Target: a band gap of 1.754 eV, within 0.070 eV, among 11 crystals that contain sulfur. Method: r2SCAN+rVV10 in the unnamed code, one candidate per run. Lattice and atomic positions were taken from an earlier relaxation carried out with r2SCAN. Known values of the mean atomic mass for the candidates are as follows.

\begin{tabular}{lrr}
\hline
candidate & structure & mean atomic mass (u) \\
\hline
CsFeS2 & Immm & 63.2 \\
Sn2Pb2TeSe2S & P4/mmm & 121.2 \\
CdS & wurtzite & 72.2 \\
Cd5TeSeS3 & R3m & 86.5 \\
NaCrS2 & R-3m & 34.8 \\
SnPbSeS & P4/mmm & 109.2 \\
MnCd3S4 & Pmm2 & 65.1 \\
TlNi2S2 & I4/mmm & 77.2 \\
Zn2SeS & P3m1 & 60.4 \\
Zn5TeSeS3 & R3m & 63.0 \\
Ge8Te4SeS3 & R-3m & 79.2 \\
\hline
\end{tabular}

For crystals that contain sulfur, earlier results suggest that the mean atomic mass and the band gap mostly move in opposite directions. Candidates with a higher mean atomic mass are therefore expected to have a smaller band gap. Zn5TeSeS3 is calculated first, and its band gap is 0.708 eV. The value is too low, so the search turns to a lower mean atomic mass: NaCrS2, at 34.8 u, gives 1.755 eV. The deviation is within the tolerance. The crystal sought has therefore been found after two runs.